Finding the share of V replaced by Cr that gives V (bcc) a chosen lattice parameter a

We look for the share of V replaced by Cr that brings the lattice parameter a of V (bcc) to 2.9833 Å, allowing a tolerance of 0.0080 Å. The calculations use r2SCAN in VASP 6.6.1. Calculations are available only at 0, 25, 50, 75 and 100 %, so the answer has to be one of these settings.

A first calculation at 100 % yields 2.8191 Å. The first run used a setting at the end of the available range, and its result was too low. Only settings on one side therefore remain, and the next to try is 50 %, which gives 2.8944 Å. Moving in the same direction again, to 0 %, gives 2.9862 Å. We have thus reached 2.9833 Å within the tolerance, and the search finishes here. Interpolation between the calculated points puts the setting for exactly 2.9833 Å at about 1.6 %.

The runs described above are listed below in the order in which they were carried out.

\begin{tabular}{lr}
\hline
share replaced (\%) & a (Å) \\
\hline
100 & 2.8191 \\
50 & 2.8944 \\
0 & 2.9862 \\
\hline
\end{tabular}